Screening lead-doped crystals for a target change in volume per atom

Using MACE-MPA-0 in MACE, we calculate the change in volume per atom of 11 lead-doped crystals in sequence until one reaches 3.541 % within 0.070 %. For each candidate, the distance to the site's neighbours is known from earlier calculations and is listed below.

```
candidate	crystal structure	defect	mean distance to neighbours (Å)
Mg2AgPd	P4/mmm	Pb-doped, cell of 32 atoms	3.1383
Ag	fcc	Pb-doped, cell of 27 atoms	3.0135
CdAs2	I4_122	Pb-doped, cell of 24 atoms	2.9263
HgS	zinc blende	Pb-doped, cell of 32 atoms	2.8106
AlN	wurtzite	Pb-doped, −1.5% biaxial strain in the (0001) plane, cell of 36 atoms	2.1898
AlGaInN3	P3m1	Pb-doped, cell of 36 atoms	2.2851
YAl5N6	P3m1	Pb-doped, cell of 36 atoms	2.3151
ScAl4InN6	Cm	Pb-doped, cell of 36 atoms	2.2080
GaBP2	R3m	Pb-doped, cell of 28 atoms	2.5402
GaAs	zinc blende	Pb-doped, cell of 32 atoms	2.7247
NaLiTaNbO6	R3	Pb-doped, cell of 40 atoms	2.5590
```

Earlier results for lead-doped crystals show that a larger distance to the site's neighbours mostly goes with a smaller change in volume per atom, which guides the choice of candidates.

We start with Pb-doped ScAl4InN6, which gives 3.648 %. The result exceeds the target. We turn to Pb-doped AlGaInN3, whose distance to the site's neighbours is larger at 2.2851 Å, and obtain 3.509 %. This crystal meets the target of 3.541 % within the tolerance, so the search stops here.